Among 12 films that contain chromium, which reaches a net spin moment per atom of 0.618 μB to within 0.050 μB? VASP calculations with PBE, one candidate at a time, will tell.

The mean nearest-neighbour distance of each candidate is known from earlier calculations:

| candidate | crystal structure | film | mean nearest-neighbour distance (Å) |
|---|---|---|---|
| CrN(11-20) | WC type | 8.0 Å | 1.965 |
| Cr2SbAs(11-20) | P-6m2 | 3.8 Å | 2.533 |
| CrGeTe2(10-10) | – | 11 Å, Te at the surface | 2.825 |
| NbCr3C4(100) | C2/m | 4.8 Å | 1.891 |
| CrMo2Sn6(0001) | – | 7 Å, Mo at the surface | 2.826 |
| CrSb2(010) | Pnnm | 10.3 Å | 2.736 |
| CrSb(11-20) | NiAs type | 8.0 Å | 2.694 |
| CrNi2S2(10-11) | – | 8 Å, Cr at the surface | 2.253 |
| CrAuS2(11-20) | R-3m | 5.3 Å | 2.309 |
| NaCrSe2(11-20) | R-3m | 7.6 Å | 2.575 |
| CrMoSiGe(001) | P2_1 | 9.7 Å | 2.446 |
| Li2CrO3(001) | C2/c | 4.7 Å | 1.835 |

In earlier results for films that contain chromium, mean nearest-neighbour distances and net spin moments per atom mostly rise together: a larger mean nearest-neighbour distance, a larger net spin moment per atom. The selection follows this trend.

1. First run: CrSb2(010), giving 1.067 μB.
2. The result is above the target. We move to a smaller mean nearest-neighbour distance and take CrAuS2(11-20) (2.309 Å), which gives 0.750 μB.
3. The value exceeds the target, so the next candidate has a smaller mean nearest-neighbour distance. CrNi2S2(10-11), at 2.253 Å, gives 0.598 μB.

This crystal matches the target value 0.618 μB, so the search stops after three runs.